Defect formation energy across gallium vacancies: a screening study

Among 9 gallium vacancies, the search is for one with a defect formation energy of 1.72 eV within 0.09 eV, using PET-OMAD-S+D3(BJ) calculations in UPET, one candidate at a time.

Earlier calculations give the maximum shift of a host atom of each candidate, as listed below.

| candidate | crystal structure | defect | max. shift of a host atom (Å) |
|---|---|---|---|
| GaIn3Sb4 | Amm2 | Ga vacancy, cell of 31 atoms | 0.530 |
| Ga3AlAs4 | P3m1 | Ga vacancy (site 3 of 3), cell of 31 atoms | 0.374 |
| Ga2SbAs | P-4m2 | Ga vacancy, cell of 31 atoms | 0.545 |
| Ga2AsP | R3m | Ga vacancy (next to 1 As and 3 P), cell of 27 atoms | 0.586 |
| AlGa2As3 | Cmc2_1 | Ga vacancy (site 1 of 2), cell of 23 atoms | 0.356 |
| GaSb | wurtzite | Ga vacancy, cell of 35 atoms | 0.449 |
| Ga4Te3S | P3m1 | Ga vacancy (site 1 of 4), −2% biaxial strain in the (0001) plane, cell of 31 atoms | 0.889 |
| GaSe | R3m | Ga vacancy (site 2 of 2), −1.5% biaxial strain in the (0001) plane, cell of 27 atoms | 1.175 |
| AlGa2AsP2 | Cm | Ga vacancy (next to 2 As and 2 P), cell of 35 atoms | 0.377 |

Among gallium vacancies, a larger maximum shift of a host atom has mostly gone with a lower defect formation energy in earlier results. The choice of candidates follows this trend. A first calculation, for the Ga vacancy in GaSe, yields a defect formation energy of 0.96 eV. This is too low, so a crystal with a smaller maximum shift of a host atom is next: the Ga vacancy in Ga4Te3S, with 0.889 Å. It gives 1.64 eV. Here the search stops, since this crystal meets the target within the tolerance.